## Strain along [001] under uniaxial stress needed to reach a target volume per atom in WSi2 (I4/mmm)

At which strain along [001] under uniaxial stress does the volume per atom of WSi2 (I4/mmm) reach 13.41 Å³, within 0.02 Å³? This is answered here by calculations with LDA in GPAW. For this question, results exist at -1.5, 0, +1.5 and +3 % only.

Run one is made at 0 %. It gives 13.17 Å³.

Because stretching a crystal usually gives it more volume, a result that is too low tells us which side to search on. The next run uses +1.5 % and gives 13.30 Å³.

From the last two runs, a linear estimate places the target at roughly +2.8 %. The next run is at +3 %, the closest available setting, and yields 13.42 Å³.

Since this lies within the tolerance, the search is finished.